# Screening crystals of four elements by maximum zone-centre phonon frequency without LO shift

I searched 11 crystals of four elements for a maximum zone-centre phonon frequency without LO shift of 174 cm⁻¹, allowing 10 cm⁻¹. The calculations were made with PET-MAD-S 1.6 in UPET, one candidate after another. From earlier calculations, the volume per atom of every candidate is already known. The values are as follows.

```
candidate    structure  volume per atom (Å³)
TaRe3Te4S4         R3m                22.032
VWMoSi6           Fmm2                13.003
SrAgSeBr        P4/nmm                26.203
Cu2HgSiSe4         I-4                22.682
Cd2HgTe2Se        P3m1                33.273
Zr2TiSnS8         C2/m                22.976
Ba2HfTiSe6        Pmm2                27.316
Si2Ge3SnN8          Pm                12.268
Ti4Pd3PtSi8         Pm                14.641
TiAgPdSi         F-43m                15.043
CsLaCdN2        Cmc2_1                21.281
```

To choose the next candidate, I relied on earlier results for crystals of four elements: those with a larger volume per atom mostly show a lower maximum zone-centre phonon frequency without LO shift.

The first calculation, for Ti4Pd3PtSi8, gave 477 cm⁻¹. As the value was too high, I moved to Zr2TiSnS8, whose volume per atom of 22.976 Å³ is larger. It gave 349 cm⁻¹. This value is too high. A larger volume per atom was called for, so I chose Ba2HfTiSe6, at 27.316 Å³, which gave 262 cm⁻¹. From a linear estimate through the last two results, a volume per atom of about 31.706 Å³ would be needed. The nearest candidate left was Cd2HgTe2Se, at 33.273 Å³, giving 171 cm⁻¹. The search can stop here, as this crystal matches the target value, 174 cm⁻¹.